Among 14 films with (11-20) faces, one is sought whose electron affinity lies within 0.100 eV of 4.419 eV. Candidates are calculated one after the other, using PBE0@PBE in GPAW. Structures were relaxed beforehand with PBE.

The band gaps of the candidates come from earlier calculations. They are as follows.

| candidate | crystal structure | film | band gap (eV) |
|---|---|---|---|
| LiBC(11-20) | P6_3/mmc | 8.2 Å | 2.419 |
| Al2GaAsP2(11-20) | P3m1 | 5.9 Å | 1.787 |
| AlGaB2N4(11-20) | P3m1 | 7.2 Å | 4.055 |
| Al3As2P(11-20) | P3m1 | 4.0 Å | 3.471 |
| BaHgO2(11-20) | R-3m | 4.2 Å | 4.876 |
| GaInP2(11-20) | R3m | 4.1 Å | 3.318 |
| NaLaSeO(11-20) | R3m | 16.0 Å | 3.246 |
| GaInN2(11-20) | – | 7 Å, Ga at the surface | 2.444 |
| La2SO2(11-20) | P-3m1 | 6.1 Å | 4.090 |
| AlGaInP3(11-20) | P3m1 | 6.0 Å | 1.970 |
| ZnCdSeS(11-20) | P3m1 | 8.2 Å | 3.524 |
| Si5Ge(11-20) | P3m1 | 3.9 Å, H-capped | 3.512 |
| Sr3Hg2PbCl12(11-20) | – | 8 Å, Hg at the surface | 4.266 |
| SnPbSeS(11-20) | R3m | 8.5 Å | 2.195 |

For films with (11-20) faces, the electron affinity mostly falls as the band gap rises. Earlier results show this. The choice of the next candidate follows it.

La2SO2(11-20) is calculated first. It gives 1.004 eV.

The result is below the target. The next candidate should have a smaller band gap. Al2GaAsP2(11-20), at 1.787 eV, gives 4.489 eV.

The crystal meets the target. No further candidates are needed.